At which pressure does the mean nearest-neighbour distance of NiMo6S8 (R-3) come to 2.333 Å, within 0.001 Å? We answer this with PBEsol calculations in VASP. We can run the calculation at 0, 4, 8 and 12 GPa, and at no other setting.

First run: at 0 GPa, the value is 2.344 Å.

The value so far is too high. We know that pressure usually brings the atoms closer together. The next setting is therefore 4 GPa. It gives 2.333 Å. This is within the tolerance. The search ends.